The question was which of 9 crystals of space group P1 had a formation energy of -2.458 eV/atom, within 0.070 eV/atom. I calculated the formation energy for one candidate at a time with r2SCAN in the unnamed code.

The table below gives the known mean atomic mass of each candidate.

| candidate | mean atomic mass (u) |
|---|---|
| HfZn3AlGa2 | 77.3 |
| AlInCu2SeS3 | 55.5 |
| Si3GeN4O2 | 24.5 |
| GaAg2BTe3Se | 94.8 |
| Si3CO8 | 18.7 |
| AlGaIn2Se3S3 | 65.9 |
| Al2GaInSbN3 | 50.3 |
| ScGa11Ge6O30 | 36.0 |
| AlGa4Sb3AsP | 77.7 |

Earlier results for crystals of space group P1 showed that those with a higher mean atomic mass mostly had a higher formation energy, so I used that to guide the choice.

My first pick was Si3GeN4O2, with a result of -1.535 eV/atom. Since the value was too high, I went for Si3CO8, with a lower mean atomic mass of 18.7 u. It came out at -2.446 eV/atom. Since that was close enough to -2.458 eV/atom, this crystal was the one sought.